Determination of the biaxial strain in the (0001) plane at which Cd6TeSe2S3 (P3m1) attains a specified in-plane stress

This entry documents a search for the biaxial strain in the (0001) plane at which Cd6TeSe2S3 (P3m1) attains an in-plane stress of -1.9 GPa (tolerance 0.2 GPa), using Stillinger-Weber in LAMMPS. The search is restricted to the computed settings, namely -1.5, -0.75, +0.75 and +1.5 %.

A first calculation at -0.75 % gives -0.9 GPa. As more stretching needs more tensile stress, and the value obtained so far was too high, the search continued with -1.5 %. The result was -1.8 GPa. With this result the target of -1.9 GPa is met within the tolerance, and the search ends.